The question: at which biaxial strain in the (001) plane does the mean nearest-neighbour distance of Ti8CN7 (Cmmm) reach 2.0466 Å, within 0.0010 Å? We answer it with GFN1-xTB calculations in tblite 0.8.0. Only 0, +1, +2 and +3 % can be used as settings.

First run: +1 %. Result: 2.0711 Å. This is too high. One run does not show which way to go. So a second run is made at +3 %. It gives 2.0471 Å. This meets the target of 2.0466 Å. The search took two runs.